Screening of crystals that contain oxygen by Young's modulus

This entry records a search among 8 crystals that contain oxygen for one with a Young's modulus of 263.29 GPa, to within 7.00 GPa. Candidates are calculated one after another using PBE in VASP. Earlier calculations provide the volume per atom for every candidate, as given in the following table.

```
candidate         structure  volume per atom (Å³)
AlSbO3     cubic perovskite                 10.58
HfSiO4                F-43m                 23.35
Hf3TiO8               P-43m                 10.86
K2NbSbO6              Fm-3m                 12.99
LaYAl2O6               Imm2                 10.81
LaTaSi2O8             I-4m2                 12.08
CO2                P4_12_12                  7.83
Mg2ZnCdO4                Pm                 13.36
```

In earlier work on crystals that contain oxygen, crystals with a larger volume per atom have mostly shown a lower Young's modulus. The next candidate is chosen with this in mind.

Starting with AlSbO3, the result was 284.34 GPa. Too high. Following the rule of thumb, LaTaSi2O8 was chosen next for its larger volume per atom of 12.08 Å³, and it gave 181.33 GPa. A linear estimate from the last two results placed the target at a volume per atom of about 10.89 Å³. The nearest candidate left was Hf3TiO8 (10.86 Å³), which gave 144.98 GPa. For Hf3TiO8, the result moved in the wrong direction. This shows that the volume per atom is not all that matters. The search continues with the remaining candidates. As the value is too low, the search moved to a smaller volume per atom, choosing LaYAl2O6 (10.81 Å³). The calculation gave 260.65 GPa. The result matches the target of 263.29 GPa, so this is the crystal that was looked for. The search took four runs.